## Finding the biaxial strain in the (110) plane that gives GaCuSe2 (I-42d) a desired mean nearest-neighbour distance

At which biaxial strain in the (110) plane does the mean nearest-neighbour distance of GaCuSe2 (I-42d) come to 2.440 Å, within a tolerance of 0.001 Å? To answer this, a series of HSE06 calculations was run in the unnamed code. Calculations are available only at 0, +0.75, +1.5 and +2.25 %, so the answer can be given only in terms of these settings.

The search begins at 0 %, where the calculation yields 2.431 Å. It is established that stretching a crystal usually moves its atoms apart. As the value found up to this point is too low, the search continued at +1.5 %, where the calculation gave 2.440 Å. This lies within the tolerance of the target, and the search therefore ends here.